### The band gap of MgZnSeS (P3m1) as a function of share of Zn replaced by Cd

For MgZnSeS (P3m1), which share of Zn replaced by Cd brings the band gap to 1.656 eV, give or take 0.040 eV? We find out by running PBEsol in the unnamed plane-wave code. Calculations can be done at 0, 33.3, 66.7 and 100 % and at no other settings.

Starting at 66.7 %, we obtain 1.555 eV. Too low so far. A second run at 0 %, to learn the direction, gives 1.918 eV. From a linear estimate, the target should lie near 48 %. The closest setting available is 33.3 %, giving 1.736 eV. The results for the neighbouring settings 33.3 % and 66.7 % bracket 1.656 eV, but both fall outside the tolerance. The nearest is 33.3 %, at 1.736 eV. If we interpolate in a straight line, the target sits at about 48 %.